This section asks which of 10 crystals of space group Pm reaches a band gap of 2.56 eV, to within 0.10 eV. Candidates are calculated one by one with r2SCAN+rVV10 in VASP. The geometries used here come from an earlier relaxation with PBE.

The candidates and their known mean atomic masses are listed below.

| candidate | mean atomic mass (u) |
|---|---|
| Zn2Pb2Se3S | 101.77 |
| Cd2Pb2Se3S | 113.52 |
| Ti2PtIrSi4 | 74.42 |
| TaNbO5 | 50.55 |
| BaSrTi2O6 | 41.67 |
| ScAl2InN4 | 33.72 |
| CoNiPd2Ge4 | 77.62 |
| CoNi3Si4 | 43.42 |
| SiGeSn2O8 | 38.84 |
| Hg2Pb2Se3S | 135.57 |

Within crystals of space group Pm, earlier results show a trend. Those whose mean atomic mass is higher mostly have a band gap that is smaller. This trend guides which candidate is taken next.

Beginning with CoNi3Si4, the calculated band gap is 0.00 eV. Since the result is too low, SiGeSn2O8 is chosen next for its lower mean atomic mass of 38.84 u. It yields 1.80 eV. A result that is too low calls for a lower mean atomic mass. The candidate ScAl2InN4 has 33.72 u. It yields 2.58 eV. This crystal is therefore the one that was sought.